Which thickness of a hydrogen-capped film with (110) faces gives SiSn (zinc blende) the band gap we want

Here's the question. At what thickness of a hydrogen-capped film with (110) faces does the band gap of SiSn (zinc blende) reach 1.31 eV, within 0.05 eV? We answer it with RPBE calculations in GPAW. The geometries here were relaxed with PBE first. These calculations used them as they were. Runs are possible at 4.3, 6.4, 8.6 and 10.7 Å. That's the full list.

First run: 10.7 Å. Result: 1.11 eV.

The first run used the extreme setting. Its value came out too low. That leaves one direction. We try 8.6 Å and get 1.32 eV. Close enough to 1.31 eV. We can stop.